Finding the pressure that gives SrRuO3 (cubic perovskite) the wanted lattice parameter a

The aim here is to find the pressure at which SrRuO3 (cubic perovskite) has a lattice parameter a of 3.85 Å, within 0.01 Å. The calculations use PBEsol in VASP 6.6.1. Keep in mind that results exist only at 0, 2.5, 5 and 10 GPa.

We start at 2.5 GPa, which gives 3.89 Å. The value so far is too high. Since pressure usually shortens the lattice parameters, the next setting to try is 5 GPa, which gives 3.88 Å. From the last two runs, a linear estimate gives roughly 12.5 GPa. The next run is at 10 GPa, the nearest available, and gives 3.85 Å. It is within the tolerance, so the search is done after three runs.